Aim: to find the pressure at which the lattice parameter a of In2Se3 (P6_1) reaches 7.0074 Å, within 0.0050 Å. Method: LDA calculations in VASP 6.6.1. Only the settings 0, 0.5, 1, 1.5 and 2 GPa are available for the calculations.

An initial run at 0 GPa returns 7.0516 Å. At this stage the result is too high, and pressure usually shortens the lattice parameters. Setting 0.5 GPa is therefore run next. It gives 7.0207 Å. The change was in the right sense but too small. A run further along, at 1 GPa, yields 6.9951 Å. At this point the search stops without success. The results for the adjacent settings 0.5 GPa and 1 GPa lie on either side of the target of 7.0074 Å, but neither is within the tolerance. Setting 1 GPa is the closer, with 6.9951 Å. Drawing a straight line between the two results gives about 0.76 GPa for the target.